Among 10 crystals that contain aluminium, we look for one with a band gap of 1.21 eV, to within 0.08 eV. Each candidate is calculated in turn, with PBE0 in VASP. For the structures, we relied on a prior relaxation with r2SCAN.

Each candidate's mean atomic mass is known in advance, and the table lists it.

| candidate | structure | mean atomic mass (u) |
|---|---|---|
| Al4In2As3P3 | Cm | 54.6 |
| AlAgS2 | P6_3/mmc | 49.7 |
| Zn2AlAgO4 | I-42m | 41.2 |
| Sc3AlN4 | C2/m | 27.2 |
| Al3GaSbAs2P | Pm | 56.7 |
| AlGaSbAs | Cm | 73.3 |
| AlGa3InSb5 | R3m | 96.0 |
| AlSb | zinc blende | 74.4 |
| La2YAl3O9 | P-3m1 | 39.4 |
| AlGa2P3 | I-4m2 | 43.2 |

We can use a trend from earlier results. For crystals that contain aluminium, the band gap is mostly smaller where the mean atomic mass is higher. Starting with AlSb, we get 2.57 eV. That is too high, so next we take a crystal with a higher mean atomic mass: AlGa3InSb5, whose mean atomic mass is 96.0 u. It gives 1.13 eV. So this is the crystal we wanted, and the search ends here.